For Cs2CdSeSO6 (R3m), the pressure is sought at which the density equals 5.377 g/cm³ within a tolerance of 0.020 g/cm³. The density is calculated with PBEsol using GPAW. Calculations are available only at 0, 1.5, 3 and 4.5 GPa.

A first calculation at 0 GPa yields 4.933 g/cm³.

So far the result is too low. It is known that pressure raises the density. The search therefore moves to 1.5 GPa, and the result there is 5.116 g/cm³.

The last two results, joined by a straight line, point to about 3.6 GPa. The nearest available setting is used, at 3 GPa, and gives 5.262 g/cm³.

On a linear estimate from the last two points, the target would be met at about 4.2 GPa. A run at 4.5 GPa, the nearest setting available, gives 5.389 g/cm³.

This satisfies the tolerance. The search therefore ends, having required four runs in total.

A complete list of the runs, in the order in which they were made, is given in the table below.

```
pressure (GPa),density (g/cm³)
0,4.933
1.5,5.116
3,5.262
4.5,5.389
```